## The strain along [100] under uniaxial stress at which Al2In2As3N (Pm) reaches the volume per atom I was after

For Al2In2As3N (Pm), I searched for the strain along [100] under uniaxial stress that sets its volume per atom to 21.506 Å³, within 0.010 Å³, using SevenNet-0 in SevenNet 0.13.0. Only the following settings could be computed: -2.4, -1.2, 0, +1.2 and +2.4 %.

The first calculation, at +2.4 %, comes out at 21.705 Å³. So far the value was too high. It is well established that stretching a crystal usually gives it more volume, so the next setting to try was 0 %, and it gave 21.613 Å³.

Drawing a straight line through the last two results, I expect the target near -2.8 %. I ran the closest available setting, -2.4 %, and got 21.509 Å³. This falls within the tolerance, and I stopped there.